Here the task is to find which biaxial strain in the (001) plane gives InAg (C2/m) a mean nearest-neighbour distance of 2.8426 Å, within 0.0010 Å, and r2SCAN+SOC calculations in the unnamed code do the work. Keep in mind, though, that runs are possible at -1.5, 0, +1.5 and +3 % and nowhere in between.

Our opening run at 0 % yields 2.8488 Å.

That's above the target. Since one run can't tell us the direction, we add a run at +3 %, which gives 2.8392 Å.

Drawing a straight line through the last two points puts the target near +1.9 %, so we go to +1.5 %, the closest available setting, and get 2.8427 Å.

That is close enough, and with three runs made the search is finished.